I used PBEsol in VASP to find which of 15 crystals of space group C2/m reaches a formation energy of -1.6260 eV/atom. The tolerance was 0.1000 eV/atom, and each run covered one candidate.

Here is the mean nearest-neighbour distance of each candidate, taken from earlier calculations.

| candidate | mean nearest-neighbour distance (Å) |
|---|---|
| HfTi2V3N6 | 2.0463 |
| Co5Pd3 | 2.5072 |
| Ga3Ag2Sn | 2.8544 |
| NbPt2Te2Se4 | 2.5802 |
| In4GeO8 | 2.0086 |
| Zn6Se5S | 2.5694 |
| GaIn2Sb2As | 2.7907 |
| Ga3In5 | 3.1203 |
| NbV3O8 | 1.9371 |
| Ta2CdO6 | 1.9196 |
| CrWB8 | 1.8312 |
| GeBiSbTe4 | 2.9850 |
| Ta2Nb3P5 | 2.4623 |
| Mg2Ge3 | 2.8460 |
| Co3Cu2 | 2.4323 |

Earlier results tell us something about crystals of space group C2/m. When the mean nearest-neighbour distance is larger, the formation energy is mostly higher too. I relied on that.

The search began with Ta2Nb3P5. That gives -0.6302 eV/atom. The value is too high. Next came In4GeO8, with a smaller mean nearest-neighbour distance of 2.0086 Å. That gives -1.5875 eV/atom. This is the one. The search among the crystals stops here.